Effect of biaxial strain in the (001) plane on the volume per atom of Cu2AgPd3Sn2 (Pm)

Calculations with WC in SIESTA were run to find the biaxial strain in the (001) plane that brings the volume per atom of Cu2AgPd3Sn2 (Pm) to 15.564 Å³, within 0.010 Å³. Calculations can only be run at -0.8, 0, +0.8 and +1.6 %.

Starting at 0 %, the calculation yields 15.652 Å³. Because stretching a crystal usually gives it more volume, a value that is too high calls for a move toward -0.8 %. The run there gives 15.563 Å³. That is close enough to 15.564 Å³, so the search stops after two runs.